My aim is a crystal among 17 crystals of space group I-4m2 that contain ruthenium with an elastic constant C11 of 186 GPa, give or take 5 GPa. I run PET-OMat-S calculations in UPET 0.3.1 for one candidate after another. For each candidate, the formation energy from earlier calculations is listed below.

```
candidate  formation energy (eV/atom)
TiNiRuSi2                     −0.5700
CeFeRuP2                      −0.9845
ZrNiRuSi2                     −0.7744
HfPdRuSi2                     −0.6990
CoRuB2                        −0.2400
HfNiRuSi2                     −0.7196
KMnRuAs2                      −0.3805
TiPtRuSi2                     −0.6258
ZrPdRuSi2                     −0.7674
TiAgRu2                        0.0737
NbAlAgRu                      −0.0062
NbAl2Ru                       −0.3499
LaMnRuSi2                     −0.7172
HfPtRuSi2                     −0.7835
ZrPtRuSi2                     −0.8557
NbGa2Ru                       −0.1864
TiAlAgRu                      −0.2828
```

For crystals of space group I-4m2 that contain ruthenium, the elastic constant C11 is mostly lower where the formation energy is higher, according to earlier results. This guided my choice.

First I calculated NbAlAgRu, and the elastic constant C11 is 171 GPa.

The value is too low. So the next pick is NbGa2Ru, whose formation energy is lower, at −0.1864 eV/atom. It gives 186 GPa.

I therefore ended the search here, since this is the crystal I set out to find.